Dependence of the band gap of HfPtSe3S (single layer) on biaxial strain in its plane

The aim is the biaxial strain in its plane that brings the band gap of HfPtSe3S (single layer) to 1.296 eV within 0.010 eV. The calculations use HSE06@PBE in GPAW. The crystal structures had been relaxed with PBEsol before these calculations. Calculations are available only at 0, +1, +2 and +3 %.

At 0 %, the first calculation yields 1.212 eV. Starting from an extreme setting, the first run fell short of the target. With one side of the range excluded, +2 % was chosen next and gave 1.361 eV. A straight line through the two most recent points meets the target near +1.1 %. The run at +1 %, the nearest possible setting, yields 1.291 eV. This value falls within the tolerance, and no further runs are needed.